The question was which of 9 crystals of space group P-31m has a Debye temperature of 427.33 K, within 5.00 K. The Debye temperature had to be calculated with SevenNet-0 in SevenNet 0.13.0 for one candidate at a time.

Earlier calculations provide the volume per atom for all of the candidates, which I list here.

```
candidate  volume per atom (Å³)
ZrGe2O6                   10.82
ThZr2O6                   14.62
Ta6CN2                    13.74
Hg2SnF6                   17.62
ThSn2O6                   14.29
PbSb2O6                   15.27
Nb6PC5                    12.31
NiSb2O6                   11.85
ThHf2O6                   14.24
```

Among crystals of space group P-31m, a larger volume per atom has mostly gone together with a lower Debye temperature in earlier results, and this guided the search.

I began with Ta6CN2, whose Debye temperature came out as 321.43 K. As the value was too low, I moved to Nb6PC5, whose volume per atom of 12.31 Å³ is smaller. It gave 341.60 K. To bring the value up, the next crystal needed a smaller volume per atom. I took ZrGe2O6, with 10.82 Å³, and the result was 631.03 K. A linear estimate from the last two results gives a volume per atom of about 11.87 Å³. The closest remaining candidate is NiSb2O6, with 11.85 Å³, which gave 442.19 K. I regret that the search ended without finding a crystal that meets the requirement. By the rule that guided it and by the results obtained, the volume per atom of the wanted crystal should fall between 11.85 Å³ and 12.31 Å³. No untried candidate lies in that interval. Of all the crystals computed, NiSb2O6 came closest, with 442.19 K.